Task for CoNiSi4 (P4/mmm): tune the biaxial strain in the (001) plane until the volume per atom hits 13.10 Å³, within 0.01 Å³. All runs use PBE in VASP. The only settings we can calculate are 0, +0.5, +1 and +1.5 %.

At +0.5 % the calculation returns 13.05 Å³. We know that stretching a crystal usually gives it more volume. With the value too low, the next setting is +1.5 %, and it returns 13.17 Å³. From the last two runs a straight line gives roughly +0.92 %. We take +1 % as the nearest setting. Result: 13.11 Å³. The result falls within the tolerance, and the search ends.